### A crystal of specified minimum direct gap from crystals that contain indium

The 9 crystals that contain indium are searched for a minimum direct gap of 2.7 eV, within 0.1 eV, by calculating one candidate at a time with PBE+U in GPAW. The crystal structures were relaxed beforehand with PBEsol. Already known for all candidates is the mean atomic mass:

```
candidate   structure  mean atomic mass (u)
Ga3InCu4O8      P-3m1                 44.14
AlInSn2O6          R3                 47.52
ScInCu2O4       P-3m1                 43.86
AlInCu2O4        P2/m                 41.61
GaInCu2O4        P2/m                 46.95
InCuW2O8           P2                 56.17
ScInCu2O4        C2/m                 43.86
ScIn2Cu3O6       C2/m                 46.77
LaV2InO8        I-4m2                 40.30
```

In earlier results for crystals that contain indium, the minimum direct gap is mostly smaller where the mean atomic mass is higher. Candidates are chosen accordingly.

1. Starting with GaInCu2O4 gives 0.9 eV.
2. To bring the value up, LaV2InO8 with a lower mean atomic mass (40.30 u) is calculated next: 2.6 eV.

The result is within the tolerance, and this crystal is the one sought.